Setting the minimum direct gap of Ga2InAs2P (Imm2) through the biaxial strain in the (001) plane

Calculations with rSCAN in VASP are used to find at which biaxial strain in the (001) plane the minimum direct gap of Ga2InAs2P (Imm2) comes to 0.862 eV, within 0.005 eV. The geometries used here come from a prior PBEsol relaxation. Only the settings -3, -2, -1 and 0 % can be used.

First run: 0 %, giving 0.764 eV. The first run used a setting at one end of the range. Its result was too low. Only settings on one side remain, so the next run uses -2 %. It gives 0.833 eV.

A linear estimate from the last two runs puts the target near -2.8 %. We run at -3 %, the closest setting, and get 0.859 eV. This lies within the tolerance. The search stops here, after three runs.